We want to know the biaxial strain in the (001) plane at which Ta3WO8 (Cmmm) has a mean nearest-neighbour distance of 2.040 Å, to within 0.003 Å. The runs below were done with PBE in VASP 6.6.1. Calculations are available only at the following settings: 0, +1, +2 and +3 %.

The first run, at +2 %, gives 2.047 Å. Given that the value is too high and that stretching a crystal usually moves its atoms apart, the appropriate next setting is 0 %. It yields 2.017 Å.

With the target somewhere between the results at 0 % and +2 %, the next run goes to +1 % and gives 2.031 Å. The closest result is 2.047 Å, obtained with +2 %. That setting and its neighbour form the pair +1 % and +2 %, whose results bracket 2.040 Å without either falling within the tolerance. A straight line between them meets the target at approximately +1.6 %.